**Search for a target ionisation energy among films that contain aluminium**

Which of 9 films that contain aluminium has an ionisation energy of 4.665 eV, within 0.030 eV? To answer this, the ionisation energy is computed for each candidate in turn, with PBEsol in GPAW 26.7.0.

Values of band gap from earlier calculations are available for all candidates and are given below.

| candidate | crystal structure | film | band gap (eV) |
|---|---|---|---|
| Al2O3(10-11) | R-3c | 7.9 Å | 3.8 |
| BaAl2Te4(100) | I422 | 12.7 Å | 1.8 |
| Al4N3F3(100) | C2 | 8.1 Å | 1.5 |
| Al2In3As2P3(010) | Cm | 4.1 Å | 1.8 |
| AlBAs2(11-20) | R3m | 5.5 Å | 0.4 |
| Al2SbP(11-20) | R3m | 10.3 Å | 0.3 |
| AlGa2Sb3(110) | C222_1 | 17.4 Å | 0.6 |
| Al3BiSbAs(11-20) | P3m1 | 8.6 Å | 0.6 |
| Al3SbAs2(010) | Imm2 | 12.4 Å | 0.5 |

For films that contain aluminium, a larger band gap has in earlier results usually been accompanied by a higher ionisation energy. The next candidate was selected accordingly.

The first candidate is Al2In3As2P3(010), with a calculated ionisation energy of 5.512 eV.

This result is too high, so a crystal with a smaller band gap is taken next: AlGa2Sb3(110), with 0.6 eV. It gives 4.672 eV.

Its value lies within the tolerance, and it is thus the crystal sought.